**Adjusting the share of Th replaced by Hf to set the mean nearest-neighbour distance of ThPd3 (P6_3/mmc)**

Using MACE-MPA-0 in MACE 0.3.16, we seek the share of Th replaced by Hf for which the mean nearest-neighbour distance of ThPd3 (P6_3/mmc) comes to 2.811 Å, allowing a tolerance of 0.003 Å. Only the settings 0, 25, 50, 75 and 100 % were available for the calculations, and any answer must be drawn from them.

A first calculation at 50 % gives 2.841 Å.

This is too high, and a single run does not show which way to go, so a second run is made at 0 %. It gives 2.898 Å.

A straight line through the last two runs reaches the target at about 76 %. The nearest available setting is 75 %, which gives 2.821 Å.

Continuing in the same direction, a run at 100 % gives 2.813 Å, since the last step had not gone far enough.

That is close enough to the target of 2.811 Å, and the search is complete after four runs.

Each run described in this section appears in the table below, arranged in the order in which it was made.

```
share replaced (%)  mean nearest-neighbour distance (Å)
50                                                2.841
0                                                 2.898
75                                                2.821
100                                               2.813
```